I want the strain along [001] under uniaxial stress at which the mean nearest-neighbour distance of CsZn4P3 (P4/mmm) reaches 2.568 Å, within 0.001 Å. I calculate it with PBEsol in VASP. I have no settings other than -1.2, 0, +1.2 and +2.4 % to work with.

The first run, at +2.4 %, gives 2.571 Å.

Current result: too high. Because stretching a crystal usually moves its atoms apart, the next setting is +1.2 %. It gives 2.568 Å. This is close enough to 2.568 Å. The search ends after two runs.